Target: volume per atom of InI (Cmcm) equal to 33.13 Å³ (tolerance 0.20 Å³). Varied: pressure. Method: PBEsol, Quantum ESPRESSO. Runs exist for 0, 1, 2, 3 and 4 GPa only. Other settings are not covered.

Run 1: 2 GPa, result 32.03 Å³.

0 GPa is chosen next. The value so far is too low, and pressure lowers the volume per atom. The run with 0 GPa gives 34.51 Å³.

A linear estimate based on the last two runs gives 1.1 GPa. The closest available setting is 1 GPa. It yields 33.13 Å³.

This is within the tolerance, and the search ends.

The following table lists every run described above, in order of execution.

| pressure (GPa) | volume per atom (Å³) |
|---|---|
| 2 | 32.03 |
| 0 | 34.51 |
| 1 | 33.13 |